## Finding a crystal with a given effective hole mass among crystals that contain magnesium

Take 15 crystals that contain magnesium. We look for an effective hole mass of 1.272 mₑ, with a tolerance of 0.040 mₑ. We calculate one crystal after another with PBE in VASP 6.6.1.

The table below lists the minimum direct gap for each candidate. These values come from earlier calculations.

<table>
<tr><th>candidate</th><th>structure</th><th>minimum direct gap (eV)</th></tr>
<tr><td>Mg2ZnCd4HgTe8</td><td>Imm2</td><td>0.610</td></tr>
<tr><td>MgZnO2</td><td>P-4m2</td><td>1.889</td></tr>
<tr><td>MgNb2SnO8</td><td>Amm2</td><td>2.119</td></tr>
<tr><td>Cs2Mg2BiSb</td><td>P4mm</td><td>0.787</td></tr>
<tr><td>Y2Mg3Sb4</td><td>P-43m</td><td>1.476</td></tr>
<tr><td>Mg2BeCd2Te5</td><td>R3m</td><td>1.342</td></tr>
<tr><td>MgHfZnSe4</td><td>C2/m</td><td>1.115</td></tr>
<tr><td>Y2Mg3Bi4</td><td>P-43m</td><td>1.236</td></tr>
<tr><td>Mg4ZrN4</td><td>P-43m</td><td>2.792</td></tr>
<tr><td>Mg4TeSe2S</td><td>P3m1</td><td>1.577</td></tr>
<tr><td>Mg5HgO6</td><td>P2/m</td><td>1.541</td></tr>
<tr><td>Mg4TeSe3</td><td>R3m</td><td>1.525</td></tr>
<tr><td>Y2Mg3As4</td><td>P-43m</td><td>1.708</td></tr>
<tr><td>Mg3Zn5Te8</td><td>Pm</td><td>1.423</td></tr>
<tr><td>Mg4TeSe2S</td><td>Pm</td><td>1.831</td></tr>
</table>

Among crystals that contain magnesium, earlier results link the two properties. A larger minimum direct gap mostly comes with a larger effective hole mass. That guides the next choice. The first candidate is MgZnO2. Its effective hole mass comes out at 0.797 mₑ. Too low. We move to Mg4ZrN4, whose minimum direct gap is larger at 2.792 eV. That gives 1.259 mₑ. This is close enough to 1.272 mₑ. So this crystal is the one we wanted.